The Debye temperature of 10 crystals that contain copper is calculated one candidate after another with PET-OMat-S in UPET, until one is within 7.00 K of 371.82 K.

Values of the mean nearest-neighbour distance from earlier calculations are available for the candidates and are summarised below.

```
candidate           mean nearest-neighbour distance (Å)
CrCuTe2 (P4/mmm)                                   2.80
Cu5W (P6_322)                                      2.59
Cu2SnSb (P-6m2)                                    2.63
Fe2CoCu (P2/m)                                     2.52
CaTiCuH6 (F-43m)                                   1.88
CoNiCuPt (Pmmm)                                    2.59
Al2NiCu2Ag3 (Amm2)                                 2.63
CoNiCuIr (Pmm2)                                    2.54
AlCuRu (I4mm)                                      2.55
CuAuI2 (R3m)                                       2.66
```

For crystals that contain copper, earlier results indicate that the Debye temperature is mostly lower when the mean nearest-neighbour distance is larger. This rule guided the next choice.

Al2NiCu2Ag3 is calculated first. Its Debye temperature is 256.58 K.

Because the result is too low, Fe2CoCu is calculated next, as its mean nearest-neighbour distance of 2.52 Å is smaller. It gives 327.97 K.

Since the value is too low, the next candidate should have a smaller mean nearest-neighbour distance. CaTiCuH6 (1.88 Å) is chosen and gives 454.56 K.

Based on the results and the rule used to guide the search, the crystal sought should have a mean nearest-neighbour distance between 1.88 Å and 2.52 Å. None of the remaining candidates falls within these limits, so the search was stopped. The nearest value came from Fe2CoCu (327.97 K).